This section describes a search over 16 crystals that contain vanadium. The target is a volume per atom of 23.9 Å³, with a tolerance of 0.6 Å³, and each volume per atom is computed with PBE in VASP, one candidate at a time. Each candidate's mean atomic mass is already available and is shown in the table.

```
candidate  structure  mean atomic mass (u)
VGaC2            R3m                    36
VCrIr2B2       P-62m                    85
NbVCO            R3m                    43
SmTiVFe10       Imm2                    62
VCuSO2        P4/mmm                    36
Nb2V3Mo3        Pmm2                    78
Er3V2Se8        R-3c                    95
TaV2CN2         Amm2                    54
YNb2V4Sn6       C222                    92
V2WC3         I4/mmm                    54
YVCoAg          Amm2                    77
VTe2       CdI2 type                   102
VPbSeO2       P4/mmm                    74
HfVSi4          Amm2                    57
TiVSi2        P2_1/m                    39
TaNbV2O8         P-1                    42
```

Among crystals that contain vanadium, a higher mean atomic mass mostly goes with a larger volume per atom, according to earlier results. This guided which candidate to try next. The search begins with V2WC3. Its volume per atom is 9.6 Å³. Since the value is too low, the next choice is Er3V2Se8, with a higher mean atomic mass of 95 u. Its result is 24.1 Å³. This is within the tolerance of the target value, so this crystal is the one we wanted and no further candidates need to be checked.